# Finding the pressure that gives LiHfTiBiO6 (F-43m) a chosen lattice parameter a

Using r2SCAN in VASP, we search for the pressure at which the lattice parameter a of LiHfTiBiO6 (F-43m) equals 7.8810 Å, give or take 0.0070 Å. Calculations are available only at 0, 3, 6, 9 and 12 GPa, so the answer has to be one of these settings.

The search opens with a run at 0 GPa, which gives 7.9167 Å. With the value too high, the relevant fact is that pressure usually shortens the lattice parameters. Accordingly the next run uses 6 GPa, giving 7.8391 Å. Fitting a straight line to the last two runs puts the target at about 2.8 GPa. We take 3 GPa, as close as we can get, and find 7.8765 Å. This is within the tolerance, so the search ends here.